For Sc3Al3Ga2P8 (Cmm2), the biaxial strain in the (001) plane is sought at which the band gap equals 0.790 eV within 0.009 eV. The search uses LDA as implemented in CP2K. The crystal structures were relaxed beforehand with r2SCAN, a different method from the one used for the values here. Calculations can be run only at the following settings: -1.6, -0.8, 0, +0.8 and +1.6 %.

The first run, at 0 %, gives 0.715 eV. Too low so far. A second run, needed to establish the direction, is made at −1.6 % and returns 0.621 eV. Fitting a straight line to the last two results puts the target at roughly +1.28 %. The closest setting that can be used is +1.6 %, and it gives 0.791 eV. That lies within tolerance of the target of 0.790 eV, and the search stops after three runs.